The task is to pick from 14 crystals that contain copper the one whose net spin moment per atom is 0.565 μB, to within 0.020 μB. Each candidate in turn is calculated with PBEsol, using the unnamed plane-wave code.

The mean nearest-neighbour distance of every candidate is known from earlier calculations. The table lists them.

```
candidate     structure  mean nearest-neighbour distance (Å)
ZnCuO2             P3m1                                1.941
ZnCuO2            P-4m2                                1.953
Li2Cu2TeO6         C2/m                                1.963
LaCeCu2Sn2        P-6m2                                2.807
MgMnCu4Si2S8         Pm                                2.205
Zn2Cu5O7           C2/m                                2.074
CoCuAgRh             P1                                2.514
AlCoCuRu           P4mm                                2.475
Cu5As2O10           P-1                                1.785
VCuAsO6              Cc                                1.722
CeCuSn         P6_3/mmc                                2.811
Zn3CuO4              Cm                                1.951
KEuCu5Pd5          Cmm2                                2.591
MnTlCuN2          P-4m2                                2.133
```

A guide for crystals that contain copper: when the mean nearest-neighbour distance is larger, the net spin moment per atom is mostly larger. Earlier results show this.

1. The first candidate is MgMnCu4Si2S8. Its net spin moment per atom comes out as 0.312 μB.
2. The result falls short of the target, so a larger mean nearest-neighbour distance is needed. KEuCu5Pd5 has 2.591 Å and gives 0.552 μB.

This crystal fits. No further candidate is needed.